## Tuning the volume per atom of Y2CuO4 (I4/mmm) by pressure

This search determines the pressure that brings the volume per atom of Y2CuO4 (I4/mmm) to 11.91 Å³, within 0.03 Å³. Calculations use PBEsol and are performed in VASP. Runs are available only at the following settings: 0, 2, 4, 6 and 8 GPa.

Run 1, at 0 GPa: 12.08 Å³. As pressure lowers the volume per atom, a value that is too high indicates on which side to continue. The next run uses 2 GPa and yields 11.93 Å³. The search is terminated: the tolerance is satisfied after two runs.